For Nb2C (CdI2 type), the density should reach 7.865 g/cm³, give or take 0.020 g/cm³. The setting varied is the pressure, and each run uses CHGNet 0.3.0 in the chgnet package. Runs are available only at the following settings: 0, 3, 6 and 12 GPa.

Starting at 0 GPa, the calculation gives 7.603 g/cm³. The value so far is too low. Since pressure raises the density, the next setting to try is 6 GPa, and it gives 7.865 g/cm³. That is within the tolerance, so the search ends here.